The question addressed was at what pressure the mean nearest-neighbour distance of SrCaZr2O6 (P4/mmm) would be 2.166 Å, with a tolerance of 0.004 Å. It was answered by a series of PBEsol calculations in VASP. The calculations were restricted to 0, 5, 10, 15 and 20 GPa, and no other settings were available.

At 10 GPa, the initial calculation yielded 2.184 Å. The current value was too high, and because pressure usually brings the atoms closer together, the search turned to the side this implied. At 15 GPa the result was 2.167 Å. This value satisfied the tolerance set for the target, and the search finished after two runs in total.